# Reaching a target mean nearest-neighbour distance for Ba2ZrRuO6 (P4/mmm) by adjusting the pressure

Here is our question. At which pressure does the mean nearest-neighbour distance of Ba2ZrRuO6 (P4/mmm) reach 2.193 Å, within 0.001 Å? We answer it with PET-OMat-S calculations in UPET 0.3.1. Keep in mind that only a few settings are available. They are 0, 1.5, 3, 4.5 and 6 GPa.

First we try 4.5 GPa. We obtain 2.199 Å. The current value is too high. Here the physics helps, since pressure usually brings the atoms closer together. The next setting is therefore 6 GPa. It gives 2.193 Å. The result is close enough to the target of 2.193 Å. We can stop the search now.